**Selection of a crystal by density from crystals of three elements**

We sought, among 10 crystals of three elements, a crystal with a density of 7.801 g/cm³ to within 0.200 g/cm³. Candidates were calculated one after another with MACE-MPA-0 using MACE.

Below, each candidate is listed together with its known mean atomic mass.

```
candidate          mean atomic mass (u)
ZrHf3O8 (Amm2)                     62.9
Ge2SnAs (Pmm2)                     84.7
Fe2NiPt (P4mm)                     91.4
In5Sb2As3 (Imm2)                  104.2
In2Ni2Au (P3m1)                   108.8
GaSiGe2 (P-1)                      60.8
MgCo6Ge6 (P6/mmm)                  62.6
AlNi6Si (P4/mmm)                   50.9
ZnGeO3 (C2/c)                      37.2
Al2AsP (P3m1)                      40.0
```

Among crystals of three elements, a higher mean atomic mass has mostly been found together with a higher density in earlier results, and the selection of candidates was guided accordingly. The search started with Al2AsP, whose density comes out as 3.008 g/cm³. As the result falls short of the target, we turned to a crystal with a higher mean atomic mass, namely Fe2NiPt (91.4 u), which yields 11.753 g/cm³. Linear estimation from the two most recent results points to a mean atomic mass of about 68.2 u. Among the remaining crystals, ZrHf3O8, with 62.9 u, is closest and gave 9.157 g/cm³. Fitting a straight line to the last two points, the target corresponds to a mean atomic mass near 48.0 u. AlNi6Si, at 50.9 u, is the nearest candidate left and yields 7.657 g/cm³. This crystal thus satisfies the target of 7.801 g/cm³ within the tolerance and is the one sought.